The task is to tune the pressure for Li2TaNbO6 (R-3) until its volume per atom is 10.2 Å³, give or take 0.1 Å³. Each run is a CHGNet 0.3.0 calculation in the chgnet package. Runs are possible only at 0, 3, 6, 9 and 12 GPa.

At 0 GPa, the first run gives 11.1 Å³. The current result is too high. We know that pressure lowers the volume per atom. So we move to 3 GPa. The result there is 10.8 Å³.

The last two runs define a straight line. It meets the target at roughly 9.0 GPa. At 9 GPa, the nearest setting, we get 10.4 Å³. A straight line through the last two runs reaches the target at about 12.0 GPa. The nearest available setting is 12 GPa. It gives 10.2 Å³. That is close enough to 10.2 Å³. We stop here.